**A target minimum direct gap among crystals that contain gallium**

Here the task is to find, among 14 crystals that contain gallium, a crystal whose minimum direct gap is 3.5 eV, with a tolerance of 0.1 eV. Each candidate is calculated separately with r2SCAN0, running the unnamed code. These values rest on structures that had already been relaxed, using PBEsol rather than the present method. What I have to start with is the mean atomic mass of each candidate, listed below.

| candidate | structure | mean atomic mass (u) |
|---|---|---|
| Al2GaIn2P5 | R3m | 51 |
| GaAs | zinc blende | 72 |
| GaInN2 | R-3m | 53 |
| Ga3In2As5 | R3m | 81 |
| YAl3Ga2N6 | P3m1 | 33 |
| ScGaCu2O4 | P-3m1 | 38 |
| YGa2In3N6 | P3m1 | 55 |
| Al2Ga4As3P3 | Pm | 54 |
| LuAlGa2O6 | R3 | 44 |
| ScGaIn2N4 | R-3m | 50 |
| YSc3Ga2N6 | P3m1 | 37 |
| GaInN2 | Cm | 53 |
| Al2Ga4Sb3P3 | Pm | 66 |
| Ga3In2N5 | R3m | 51 |

Earlier results tell me that, for crystals that contain gallium, the minimum direct gap mostly goes down when the mean atomic mass goes up. This guides which candidate I try next. My first choice is GaInN2 (R-3m), with a result of 2.9 eV. The result is too low. The next candidate should have a lower mean atomic mass, so I take ScGaIn2N4, with 50 u, and obtain 3.5 eV. ScGaIn2N4 meets the target of 3.5 eV with 3.5 eV, after two runs.